# Screening crystals of three elements for a given longitudinal speed of sound

Which of 13 crystals of three elements has a longitudinal speed of sound of 4.8 km/s, within 0.2 km/s? To answer this, candidates are calculated one after another using HSEsol in the unnamed plane-wave code. The mean nearest-neighbour distance of each candidate is known from earlier calculations and is listed below.

```
candidate              mean nearest-neighbour distance (Å)
CrMoP2 (P-3m1)                                        2.33
Ta6AlNi (Pm-3)                                        2.60
CuPd2Sn (P4/mmm)                                      2.74
YInO3 (R3c)                                           2.13
MgScCu2 (Heusler)                                     2.75
SrNiBr6 (R-3m)                                        2.45
Cd3PbSe4 (Pm-3m)                                      2.87
ZrNbC2 (P-3m1)                                        2.26
Y3MgN (Pm-3m)                                         2.62
InCuSn (half-Heusler)                                 2.73
ZrTaC2 (P-3m1)                                        2.26
Y3CdN (Pm-3m)                                         2.59
HfZn3Ga3 (R-3m)                                       2.74
```

Earlier results for crystals of three elements show that those with a larger mean nearest-neighbour distance mostly have a lower longitudinal speed of sound, and this guides the choice of candidates.

ZrTaC2 is taken first, and its longitudinal speed of sound is 7.6 km/s.

This is too high, so a crystal with a larger mean nearest-neighbour distance comes next: Ta6AlNi, whose mean nearest-neighbour distance is 2.60 Å. It gives 4.7 km/s.

The answer is Ta6AlNi, with 4.7 km/s, found after two runs.